The question was which of 12 crystals that contain lanthanum comes to a minimum direct gap of 3.776 eV, within 0.100 eV. I calculated the minimum direct gap one candidate at a time with PBEsol in the unnamed code. Each candidate's formation energy was already available from earlier calculations, and the table below lists them.

| candidate | formation energy (eV/atom) |
|---|---|
| LaNbPb2O6 (Fm-3m) | -2.129 |
| LaBiO4 (C2/c) | -2.035 |
| PaBa2LaO6 (Fm-3m) | -3.264 |
| CaLa2Se4 (I-42d) | -2.053 |
| LaLuSc2O6 (R32) | -3.515 |
| LaLuGa2O6 (I-42m) | -2.687 |
| RbLaSeO (Pmm2) | -1.970 |
| La2MgHfO6 (R3) | -3.383 |
| LaGaO3 (Imma) | -2.770 |
| LaNiBi (half-Heusler) | -0.704 |
| La3Lu3Ga2O10 (Fmm2) | -2.806 |
| Na2La2Si3O10 (I4/mmm) | -2.816 |

Earlier results for crystals that contain lanthanum show that those with a higher formation energy mostly have a smaller minimum direct gap, and I used this to guide the choice. For PaBa2LaO6, the first one I calculated, the result was 3.415 eV. Since the result was below the target, I moved to LaLuSc2O6, with a lower formation energy of -3.515 eV/atom, and got 3.758 eV. That makes this crystal the one being looked for, and the search stops here.